# Locating the biaxial strain in the (100) plane that sets the volume per atom of Pt4Si3Ge (Pm)

Calculations with PET-OMat-S in UPET were used to find the biaxial strain in the (100) plane at which Pt4Si3Ge (Pm) has a volume per atom of 15.833 Å³, within 0.030 Å³. Only the settings -2.4, -1.2, 0, +1.2 and +2.4 % can be computed.

A first calculation at −1.2 % yielded 15.562 Å³. So far the result is too low. It is known that stretching a crystal usually gives it more volume. The search therefore moves to 0 %. There the value is 15.695 Å³.

A linear estimate from the last two runs places the target near +1.2 %. We used the nearest available setting, +1.2 %, and obtained 15.831 Å³. This meets the tolerance. In total, the search required three runs.